We searched for the pressure that brought the lattice parameter b of TaVO5 (Pm) to 3.6231 Å, to within 0.0080 Å, using PBE calculations in GPAW 26.7.0. Only a fixed set of settings was available for the simulations: 0, 5, 10 and 15 GPa.

The initial run was made at 0 GPa and gave 3.6874 Å.

With the current value too high, the search drew on a basic fact: pressure usually shortens the lattice parameters. Following it, the next run was made at 10 GPa and gave 3.5668 Å.

The last two runs, joined by a straight line, pointed to roughly 5.3 GPa. At 5 GPa, the closest setting on offer, the result was 3.6229 Å.

With that, the target of 3.6231 Å was met, and the search stopped.

The following table gathers the runs described so far, from first to last.

| pressure (GPa) | b (Å) |
|---|---|
| 0 | 3.6874 |
| 10 | 3.5668 |
| 5 | 3.6229 |